The aim is to find, among 14 single layers that contain iodine, one with an electron affinity of 3.0 eV to within 0.1 eV. Each candidate was calculated in turn with r2SCAN in the unnamed plane-wave code.

From earlier calculations, the candidates have the following band gaps:

| candidate | band gap (eV) |
|---|---|
| BaSrI2F2 | 5.04 |
| CdI2 | 3.20 |
| MgI2 | 4.34 |
| ZrTe2I2 | 1.29 |
| ThTe2I2 | 1.77 |
| CrIO | 0.90 |
| SrIF | 5.25 |
| LaTe2I2 | 1.35 |
| HfTe2I2 | 1.41 |
| BaIF | 4.89 |
| YTe2I2 | 1.26 |
| MgCdI4 | 2.81 |
| PbI2 | 2.94 |
| ZnI2 | 3.31 |

Going by earlier results for single layers that contain iodine, candidates with a larger band gap should mostly have a smaller electron affinity, so the choice is made on that basis. For YTe2I2, the first candidate, the electron affinity is 4.5 eV. The result is above the target, so we moved to ZnI2, whose band gap is larger at 3.31 eV. It gives 3.0 eV. This is the crystal sought, so the search ends here.